The task is to find the thickness of a film with (110) faces at which Al4Co3Ru (P4/mmm) has a surface energy of 2.557 J/m², within 0.006 J/m², using PBEsol in GPAW. The choice is limited to 4.1, 6.1, 8.1 and 10.1 Å, since runs are possible only there.

The search starts at 8.1 Å, which gives 2.456 J/m². The value is too low. With one run the direction is unknown, so a second is made at 10.1 Å, giving 2.440 J/m². Since the last step went the wrong way, 6.1 Å, on the other side, comes next and gives 2.459 J/m². Since the last step fell short, the search moves on to 4.1 Å, which gives 2.554 J/m². The result is within the tolerance, and no further run is needed.